In this part we want to find which of 10 crystals that contain nitrogen has a maximum atomic spin moment of 6.275 μB, within 0.200 μB. The maximum atomic spin moment is calculated for one candidate at a time with SCAN in VASP.

Here are the volumes per atom of all the candidates, as found in earlier calculations.

| candidate | volume per atom (Å³) |
|---|---|
| EuSiN2 (P3m1) | 13.5 |
| TmN (rock salt) | 13.8 |
| Ti3VN4 (Pm-3m) | 9.4 |
| EuSnN2 (P3m1) | 17.8 |
| NbCrCN (R3m) | 10.0 |
| EuGeN2 (P3m1) | 15.6 |
| HfTiCrN3 (I4mm) | 10.1 |
| ZrHfCrN3 (I4mm) | 11.1 |
| ZrVN2 (P4/mmm) | 11.0 |
| AlFeAsN (P3m1) | 16.0 |

Earlier results for crystals that contain nitrogen show that those with a larger volume per atom mostly have a larger maximum atomic spin moment. We used this to guide which candidate to try. For Ti3VN4, our first candidate, we get a maximum atomic spin moment of 1.746 μB. The value is below the target, so we picked AlFeAsN, which has a larger volume per atom (16.0 Å³). Its result is 3.802 μB. Since this is too low, the next candidate should have a larger volume per atom. We chose EuSnN2 (17.8 Å³) and got 6.403 μB. So this is the crystal we were looking for.